We want the biaxial strain in the (0001) plane at which ZrHfWMo3 (R3m) has a strain normal to the plane of -1.287 %, to within 0.300 %. To find it we run PBEsol in the unnamed code at several settings. Calculations can be done at -3, -1.5, +1.5 and +3 %, and at no other setting.

Starting point: +3 %, which gives -2.915 %. The value so far is too low. Since a crystal that is stretched in a plane usually gets thinner across it, the next setting to try is +1.5 %, which gives -1.489 %. This is within the tolerance, and the search is complete after two runs.